**On the biaxial strain in the (001) plane required for a given minimum direct gap of SiGeO4 (Cmmm)**

Calculations with PBE0@PBE, performed in GPAW, are used to determine the biaxial strain in the (001) plane at which SiGeO4 (Cmmm) attains a minimum direct gap of 5.090 eV, to within 0.020 eV. These calculations start from structures that had already been relaxed with PBE. The set of settings at which calculations were possible is limited to -1.5, -0.75, 0, +0.75 and +1.5 %.

The starting point is 0 %, for which the calculation returns 5.277 eV. The result exceeds the target, but one run alone does not show which way to move. A second run at −1.5 % gives 5.488 eV.

The last two results, joined by a straight line, indicate a setting of about +1.33 %. The next run uses the closest available value, +1.5 %, and gives 5.096 eV. The result is therefore within the tolerance, and the search concludes.